The task is to find the share of Ta replaced by Cr at which Ta2O5 (Pmmn) has a maximum gap near the Fermi level of 0.547 eV, within 0.040 eV. The calculations use PBEsol in the unnamed plane-wave code. The available settings are limited to 0, 6.25, 12.5 and 25 %.

A first calculation at 12.5 % yields 0.629 eV. The result lies above the target. The direction is not yet known from a single run. A second run at 0 % gives 2.272 eV.

This moved the result away from the target. The next run goes the other way, to 25 %, and gives 0.417 eV. The results for 12.5 % and 25 % lie on either side of 0.547 eV. These are neighbouring settings. Neither falls within the tolerance. The closer result comes from 12.5 %: 0.629 eV. A straight line between them would reach 0.547 eV near 17.3 %.